**Controlling the density of Ti4Al2CN (P-3m1) with the biaxial strain in the (0001) plane**

The question is at which biaxial strain in the (0001) plane the density of Ti4Al2CN (P-3m1) reaches 4.268 g/cm³, within 0.006 g/cm³. I answered it with PBEsol calculations in Quantum ESPRESSO. Only -1.5, -1, -0.5 and 0 % are available as settings for the runs.

The first run is at −0.5 % and gives 4.285 g/cm³.
So far the value is too high. The next setting follows from the fact that stretching a crystal usually lowers its density, which points to 0 %. Its result is 4.256 g/cm³.
Settings −0.5 % and 0 % are neighbours, and their results enclose 4.268 g/cm³. Neither is close enough. The nearest result is 4.256 g/cm³, from 0 %. Drawing a straight line between the two, the target would be reached near −0.21 %.